At which biaxial strain in its plane does the film height of GaSe (single layer) reach 4.760 Å, within 0.004 Å? Calculations with PBEsol+D3 in GPAW answer this question. At present, runs can be set up at 0, +0.75, +1.5 and +2.25 % only.

At 0 %, the first run gives 4.788 Å. A value that is too high, from a first run at an extreme setting, leaves settings on one side only. Next in line was +1.5 %, which gave 4.735 Å. Drawing a straight line through the last two results puts the target near +0.79 %, so the next run is at +0.75 %. It gives 4.762 Å. With this, the search is complete after three runs.